**Finding the share of Zr replaced by V that gives ZrB2 (P6/mmm) the wanted lattice parameter c**

At which share of Zr replaced by V does the lattice parameter c of ZrB2 (P6/mmm) come to 3.210 Å, within 0.030 Å? We answer this with calculations using PBEsol in Quantum ESPRESSO 7.5. Calculations were possible only at 0, 33.3, 66.7 and 100 %.

We start at 33.3 %, which gives 3.385 Å. Since the value is too high and one run leaves the direction open, we add a run at 100 %, giving 2.985 Å. From the last two runs, a linear estimate gives about 62 %. We take the nearest available setting, 66.7 %, and obtain 3.201 Å. With this result inside the tolerance, we can stop the search.